We sought the strain along the line at right angles to a shortest lattice vector under uniaxial stress at which the minimum direct gap of GaTe (single layer) reaches 1.918 eV, within 0.010 eV, using PW91 calculations in FLEUR. Each structure had been relaxed with PBEsol before the present calculations. Within this study, runs can be made at 0, +1, +2 and +3 % and at no other setting.

Starting from +2 %, we obtain 1.830 eV. To establish a direction after this too-low value, we calculated at +1 %, obtaining 1.923 eV.

This meets the target: at +1 %, the value is 1.923 eV, after two runs in total. The interpolated setting for exactly 1.918 eV is about +1.05 %.